Adjusting thickness of a film with (11-20) faces to obtain a given mean nearest-neighbour distance for TaNbN2 (P-6m2)

Calculations with PBEsol, run in Quantum ESPRESSO, are used to locate the thickness of a film with (11-20) faces at which the mean nearest-neighbour distance of TaNbN2 (P-6m2) comes to 2.0979 Å, with a tolerance of 0.0020 Å. Calculations are available at 4.4, 5.9, 7.3 and 8.8 Å and at no other settings.

The search opens with a run at 7.3 Å, which gives 2.1280 Å. This is too high. Since a single run does not show in which direction to move, a second run is made at 8.8 Å. It gives 2.1387 Å.

That step moved the value away from the target. The search therefore turns to the other side, to 5.9 Å, which gives 2.0978 Å. With this result inside the tolerance, the search stops here, having taken three runs.